Problem: which of 12 crystals that contain gallium has a minimum direct gap of 1.104 eV, within 0.100 eV? I calculate the minimum direct gap with PBE in VASP 6.6.1, one candidate at a time.

Earlier calculations give the mean nearest-neighbour distance of each candidate, as listed below.

```
candidate	mean nearest-neighbour distance (Å)
GaInCdSe4 (I-4)	2.5180
Sc4GaN5 (R3m)	2.0708
YGaPbO4 (I4mm)	2.0750
Sc3GaN4 (P4/mmm)	2.1927
AlGa2SbP2 (Imm2)	2.4545
Al6GaBAs8 (P-42m)	2.3717
Al5GaN6 (R3)	1.9059
AlGa5N6 (P31m)	1.9399
AlGa2P3 (Cm)	2.3805
Al5GaAsP5 (Cm)	2.3891
AlGa5As5P (Pm)	2.4543
GaAl3N4 (Pm)	1.9081
```

Among crystals that contain gallium, a larger mean nearest-neighbour distance has mostly gone with a smaller minimum direct gap in earlier results, and this guides my choice.

I begin with AlGa2SbP2 and get a minimum direct gap of 0.678 eV.

Since that falls short, I pick Al6GaBAs8, with the smaller mean nearest-neighbour distance of 2.3717 Å. Its result is 1.091 eV.

With this I have found the crystal for the target of 1.104 eV after two runs.